**Searching among crystals of space group Pm-3m for a chosen maximum zone-centre phonon frequency without LO shift**

This search asks which of 11 crystals of space group Pm-3m reaches a maximum zone-centre phonon frequency without LO shift of 110.2 cm⁻¹, with a tolerance of 20.0 cm⁻¹. The calculations use PET-OMat-S in UPET 0.3.1 and treat the candidates one by one. We can draw on earlier calculations here, since they give the volume per atom of every candidate. The table that follows summarizes them.

```
candidate  volume per atom (Å³)
GaIn3Br3                   30.8
LiNi3C                     10.5
Hf3NbC4                    12.2
Ca3BiN                     23.8
Zr3VC4                     12.1
Sc3InB                     20.6
Ca3BiAs                    33.8
AlSn3N                     21.8
LaB6                       10.2
Ga4N                       16.9
Ca3BiP                     31.9
```

We can let earlier results guide the search. Among crystals of space group Pm-3m, those with a larger volume per atom have mostly shown a lower maximum zone-centre phonon frequency without LO shift.

Our first choice is LiNi3C. Its maximum zone-centre phonon frequency without LO shift turns out to be 615.7 cm⁻¹. Since the result is too high, the next candidate should have a larger volume per atom. Ca3BiN, at 23.8 Å³, gives 286.4 cm⁻¹. Estimate by straight line: volume per atom ≈ 30.9 Å³. Next GaIn3Br3 (30.8 Å³): 111.2 cm⁻¹. This crystal therefore meets the target of 110.2 cm⁻¹ within the tolerance, and the search stops after three runs.